Which of 11 crystals of three elements has a band gap of 2.90 eV, within 0.08 eV? The band gap is calculated with B3PW91 in VASP, one candidate at a time. Structures had been relaxed with r2SCAN+D3(BJ) before these calculations. Candidates with their known mean atomic mass:

```
candidate        mean atomic mass (u)
SnSeS (Pc)                      76.58
AlSnTe3 (P-31m)                105.70
ZrHf4S10 (C2/m)                 75.05
WSeS (Cm)                       98.29
GeSeS (Pc)                      61.22
SiTeS (Ima2)                    62.58
Si2Te3S (P1)                    78.50
BiAsTe3 (C2/m)                 133.34
Si4TeS7 (P1)                    38.70
SbAsTe3 (C2/m)                 115.90
AlGeTe3 (P-31m)                 96.48
```

In earlier results for crystals of three elements, mean atomic mass and band gap mostly move in opposite directions. A candidate with a higher mean atomic mass is therefore expected to have a smaller band gap.

First: SbAsTe3. Result: 0.62 eV. Since the value is too low, Si4TeS7 is tried next for its lower mean atomic mass of 38.70 u. It gives 3.47 eV. Linear estimate: a mean atomic mass of about 54.14 u. Nearest remaining candidate: GeSeS, at 61.22 u. Result: 2.88 eV. This crystal meets the target of 2.90 eV, and the search ends after three runs.